The task is to find the pressure at which Na6CdSn2 (C2/m) has a mean nearest-neighbour distance of 2.879 Å, within 0.007 Å. For this, calculations are made with PBEsol in GPAW. Calculations can be run only at the following settings: 0, 2, 4 and 6 GPa.

First, the calculation is run at 2 GPa, giving 2.966 Å. A value that is too high has been obtained. As pressure usually brings the atoms closer together, the next run is made at 4 GPa. This run yields 2.921 Å. A straight line through the last two runs reaches the target at about 5.9 GPa. The nearest setting available is 6 GPa, where 2.883 Å is obtained. The result is close enough to the target, 2.879 Å, and no further runs are needed. In total, three runs were made.